Biaxial strain in the (0001) plane and the volume per atom of SrCu5 (P6/mmm): locating a target value

Find the biaxial strain in the (0001) plane for which the volume per atom of SrCu5 (P6/mmm) equals 16.0 Å³, within 0.1 Å³. The calculations use r2SCAN and run in VASP 6.6.1. The runs can be done at 0, +1.5, +3 and +4.5 %. No other settings are possible.

Start with +4.5 %. The calculation returns 16.6 Å³.

We have a value that is too high. It is known that stretching a crystal usually gives it more volume. This points to +1.5 % as the next setting. That run gives 16.0 Å³.

This meets the target of 16.0 Å³ within the tolerance. The search took two runs.